Among 12 crystals of two elements, one is sought whose maximum zone-centre phonon frequency without LO shift lies within 20.0 cm⁻¹ of 618.9 cm⁻¹. Each candidate is calculated in turn with PET-OMat-S in UPET.

Earlier calculations give the following values of mean nearest-neighbour distance for the candidates.

<table>
<tr><th>candidate</th><th>structure</th><th>mean nearest-neighbour distance (Å)</th></tr>
<tr><td>PdTe</td><td>NiAs type</td><td>2.8249</td></tr>
<tr><td>Mo8N5</td><td>Cmmm</td><td>2.1282</td></tr>
<tr><td>Cu5Ir</td><td>R-3m</td><td>2.4156</td></tr>
<tr><td>NiCu2</td><td>fluorite</td><td>2.3654</td></tr>
<tr><td>Nb2C</td><td>R-3m</td><td>2.1955</td></tr>
<tr><td>GePb2</td><td>P-3m1</td><td>2.7811</td></tr>
<tr><td>Al3Ru2</td><td>P-3m1</td><td>2.5153</td></tr>
<tr><td>Ta5Mo3</td><td>P4/mmm</td><td>2.7773</td></tr>
<tr><td>OsSi</td><td>CsCl type</td><td>2.5633</td></tr>
<tr><td>Al7Pt</td><td>R-3m</td><td>2.7416</td></tr>
<tr><td>TaAg5</td><td>C2/m</td><td>2.8524</td></tr>
<tr><td>MoSi2</td><td>I4/mmm</td><td>2.6022</td></tr>
</table>

Earlier work on crystals of two elements shows that a larger mean nearest-neighbour distance is mostly found together with a lower maximum zone-centre phonon frequency without LO shift, and this is used to direct the search.

The search starts with Ta5Mo3, which gives 220.2 cm⁻¹.

The result falls short of the target. The next candidate therefore has a smaller mean nearest-neighbour distance: Nb2C (2.1955 Å), which gives 626.9 cm⁻¹.

The result matches the target of 618.9 cm⁻¹, so this crystal is the one looked for, found after two runs.